For GeO2 (rutile) we set out to find the thickness of a film with (100) faces at which its band gap reaches 2.37 eV, within 0.03 eV, by calculation with LDA in GPAW. The geometries entering these calculations come from an earlier relaxation with r2SCAN. Our runs are restricted to 4.4, 6.6, 8.9 and 11.1 Å, which means any answer must come from among these points.

The first run, at 8.9 Å, gave 2.18 eV. That was lower than wanted, but one run could not show which way to go, so we probed at 11.1 Å as well and found 2.04 eV.

The value moved away from the target, so we went back past the earlier setting to 4.4 Å and obtained 2.63 eV. The results at 4.4 Å and 8.9 Å lie on either side of the target, so we continued at 6.6 Å, between them, obtaining 2.38 eV. The result matches the target of 2.37 eV within the tolerance, and with four runs made the search was finished.